# Looking for a target band gap among crystals of space group P3m1 that contain nitrogen

The goal: among 12 crystals of space group P3m1 that contain nitrogen, find a band gap of 4.291 eV. Within 0.100 eV is fine. The band gap comes from HSE06, run in VASP 6.6.1, candidate by candidate. One thing to know: the crystal structures came from an earlier relaxation with PBEsol. What we know going in is the mean atomic mass of every candidate:

| candidate | mean atomic mass (u) |
|---|---|
| YGaInN3 | 53 |
| YScGaN3 | 41 |
| YAl2N3 | 31 |
| GaIn5N6 | 61 |
| MgTiAlInN4 | 34 |
| AlIn2SbN2 | 68 |
| ScGa2N3 | 38 |
| Ga3SbN2 | 60 |
| InBAsN | 54 |
| Al2GaN3 | 28 |
| AlGa3P2N2 | 41 |
| Al2Ga3InN6 | 38 |

Earlier results on crystals of space group P3m1 that contain nitrogen tell us something. Mean atomic masses and band gaps mostly move in opposite directions there. A higher mean atomic mass points to a smaller band gap. That guides the search.

1. Let's begin with YAl2N3. We get 3.317 eV.
2. Below target. Next is Al2GaN3, whose mean atomic mass is lower, at 28 u. We get 4.274 eV.

This crystal fits. The search ends here.